A search for a target density of Mo4SeS7 (Pm) by adjusting the biaxial strain in the (001) plane

At which biaxial strain in the (001) plane does the density of Mo4SeS7 (Pm) come to 5.67 g/cm³, within 0.02 g/cm³? This is answered with calculations using PBE+D3(BJ) in VASP 6.6.1. The choice is limited to -4.5, -3, -1.5 and 0 %, because runs were possible only at these settings.

The first run, at 0 %, gives 5.41 g/cm³.

Up to this point the value was too low. It is known that stretching a crystal usually lowers its density, so the search moved to -3 % and obtained 5.68 g/cm³.

The difference from the target is within the tolerance, and the search was complete after two runs.